Our task is to find the pressure that brings the density of HfZn2SnN4 (Pc) to 7.488 g/cm³, within 0.040 g/cm³. Each trial is a calculation with PBE, run in the unnamed code. Runs can only be made at 0, 4, 8 and 16 GPa.

At 0 GPa, the starting point, the value comes out as 7.263 g/cm³. Here the result is too low. Since pressure raises the density, we can tell where to look rather than guess. The next run uses 8 GPa, and it yields 7.653 g/cm³. From the last two points, a straight line predicts the target at roughly 4.6 GPa. At 4 GPa, the nearest available setting, we get 7.467 g/cm³. The result lies within the tolerance, so no further runs are needed.